The band gap of SrTiO3 (cubic perovskite) as a function of shear strain between [001] and [110]

The aim is to find the shear strain between [001] and [110] at which the band gap of SrTiO3 (cubic perovskite) reaches 2.28 eV, within 0.01 eV. This is determined by a series of LAK calculations in VASP. Within this study, a crystal can be evaluated at 0, +1.5, +3 and +4.5 % only.

The first run, at 0 %, gives 2.40 eV. The first run used the extreme setting, and the value it gave is too high. Only settings on one side of the range remain, so +3 % is tried next. It gives 2.32 eV.

A straight line through the last two results reaches the target at about +4.5 %. The nearest available setting, +4.5 %, gives 2.28 eV. This is within the tolerance around the target, and no further runs are needed. The search required three runs in total.